This section follows a search through 11 crystals of space group Immm for a formation energy of -0.8413 eV/atom, with a tolerance of 0.0900 eV/atom, where each candidate was calculated in turn with LDA in GPAW 26.7.0.

The table below lists the volume per atom of each candidate, as known from earlier calculations.

```
candidate	volume per atom (Å³)
Si2GeSnO8	9.09
VPd2	13.51
TiGeO4	11.07
Si3GeO8	8.13
TiTa2C3	10.41
SiGeSn2O8	10.08
SiGe3O8	8.86
Hf3TiO8	11.65
Rb2PdTe2	32.39
VPt2	13.85
Ta2VC3	10.10
```

For crystals of space group Immm, previous results indicate that the formation energy is mostly higher when the volume per atom is larger, and the search made use of this.

The first candidate is VPd2, whose formation energy comes out as -0.3161 eV/atom. Since the result lies above the target, the next candidate has a smaller volume per atom. It is TiTa2C3, at 10.41 Å³, and it gives -0.8262 eV/atom. This is the crystal that was sought, and the search ends here.